Searching crystals that contain caesium for a target mean nearest-neighbour distance

Target: a mean nearest-neighbour distance of 2.628 Å, tolerance 0.020 Å, among 10 crystals that contain caesium. The calculations use PET-MAD-S 1.6 in UPET and treat one candidate at a time. For every candidate, the mean atomic mass is known in advance:

| candidate | structure | mean atomic mass (u) |
|---|---|---|
| CsSnAs | P6_3mc | 109 |
| Cs2AuAsI6 | P4/mmm | 130 |
| CsAu | CsCl type | 165 |
| CsLiMoSe4 | F-43m | 79 |
| Cs3RbLi2In2F12 | R3m | 48 |
| CsHgBr3 | cubic perovskite | 115 |
| Cs6Br4O | R-3c | 103 |
| Cs3La3Si2I4 | Cc | 115 |
| Cs2AgSbI6 | P4/mmm | 126 |
| CsRbSnI5Br | Imm2 | 117 |

Earlier results on crystals that contain caesium guide the selection. Where the mean atomic mass is higher, the mean nearest-neighbour distance is mostly larger as well.

1. The candidate Cs6Br4O goes first and gives 3.172 Å.
2. Since the value is too high, we choose Cs3RbLi2In2F12, whose mean atomic mass is lower at 48 u. Its result is 2.251 Å.
3. By a straight line through the last two results, the target lies near a mean atomic mass of 71 u. Closest among those left is CsLiMoSe4 with 79 u, and it gives 2.639 Å.

That is within the tolerance, so this crystal is the one sought. The search stops here.